Targeting a given elastic constant C44 within crystals of space group P-3m1

Which of 11 crystals of space group P-3m1 reaches an elastic constant C44 of 85 GPa, to within 3 GPa? Candidates are calculated in turn with r2SCAN in the unnamed code.

Earlier calculations give the volume per atom of each candidate, listed in the table below.

```
candidate  volume per atom (Å³)
Pb3SeS2                   27.56
Y2InN3                    13.94
Ge3SeS2                   20.46
TaVC2                     10.57
La2O3                     16.43
AgAuSn2                   23.18
Sn3SeS2                   25.40
SnPb2S3                   25.96
AgPdSn2                   21.54
TaMo2                     16.31
LuGa2InO6                 11.70
```

For crystals of space group P-3m1, earlier results link a larger volume per atom with a lower elastic constant C44 in most cases, which indicates where to look next.

Calculation starts with La2O3, whose elastic constant C44 comes out at 64 GPa.

A value that is too low calls for a smaller volume per atom, so Y2InN3, whose volume per atom is 13.94 Å³, is calculated next, giving 84 GPa.

This is the crystal sought, and the search ends.